Searching films that contain phosphorus for a target ionisation energy

We searched 8 films that contain phosphorus for an ionisation energy of 5.8 eV within 0.1 eV, calculating one candidate at a time with PBE in VASP.

Below are the band gaps of the candidates, as found in earlier calculations.

```
candidate         crystal structure   film  band gap (eV)
AlGa4P5(100)                    I-4  8.7 Å           1.21
Al4Sb2AsP(11-20)                R3m  8.4 Å           0.90
AlGaIn2P4(11-20)               P3m1  8.1 Å           1.77
InP(10-10)                 wurtzite  3.6 Å           1.69
Al5Sb2P3(11-20)                 R3m  8.2 Å           0.89
Mg4PBr5(10-10)                P-62m  6.8 Å           2.47
Al2Ga2PN3(11-20)               P3m1  8.3 Å           0.79
Ga2InSb2P(11-20)               P3m1  4.3 Å           1.32
```

Following earlier results for films that contain phosphorus, in which a larger band gap mostly came with a higher ionisation energy, the choice is made accordingly. For Al4Sb2AsP(11-20), the first candidate, the result is 5.1 eV. Below the target, hence AlGaIn2P4(11-20) next, whose band gap of 1.77 eV is larger. Result: 5.5 eV. A straight line through the last two results puts the target at a band gap of about 2.42 eV. Closest among those left is Mg4PBr5(10-10) (2.47 eV), which gives 5.8 eV. The result is within tolerance, so this is the crystal sought, and the search ends after three runs.